The strain along [001] under uniaxial stress at which the mean nearest-neighbour distance of TiSi (Pnma) reaches 2.4837 Å, within 0.0004 Å, is sought here by calculations with r2SCAN in VASP. The settings considered here are restricted to -1, 0, +1 and +2 %.

A first calculation at 0 % gives 2.4767 Å. It is known that stretching a crystal usually moves its atoms apart. With the current value too low, the calculation was therefore repeated at +1 %, which yielded 2.4835 Å. The target is thus reached within the tolerance, and the search was completed after two runs.